The lattice parameter a of In3Se2S (single layer) as a function of share of In replaced by Al

The aim was to find the share of In replaced by Al at which In3Se2S (single layer) has a lattice parameter a of 3.98 Å, to within 0.02 Å, using r2SCAN calculations in VASP. The available runs are restricted to 0, 33.3, 50, 83.3 and 100 %, and intermediate settings were not computed.

Starting at 100 %, we obtain 3.69 Å. With the first run at an extreme setting giving too low a value, there was only one way to go, and 50 % was run next, giving 3.81 Å. The change was in the right direction but too small, and the next run, at 33.3 %, goes further. It gives 3.88 Å. A linear estimate from the last two runs points to about 9 %. We used 0 %, as near to this as possible, and found 3.99 Å. This is within the tolerance, which ends the search after four runs.